## The mean nearest-neighbour distance of Ti5Si3Ge2 (P2/m) as a function of pressure

At which pressure does the mean nearest-neighbour distance of Ti5Si3Ge2 (P2/m) come to 2.6822 Å, within 0.0010 Å? We answer this with PBEsol calculations in Quantum ESPRESSO 7.5. Calculations are available only at 0, 1.5, 3 and 4.5 GPa.

The first run, at 0 GPa, gives 2.6904 Å. It is known that pressure usually brings the atoms closer together. As the result was too high, the search moved to 3 GPa and obtained 2.6741 Å. The linear estimate from the last two runs places the target near 1.5 GPa. We run at 1.5 GPa, the closest available setting, and obtain 2.6822 Å. The target of 2.6822 Å is thus met within the tolerance, and the search stops here.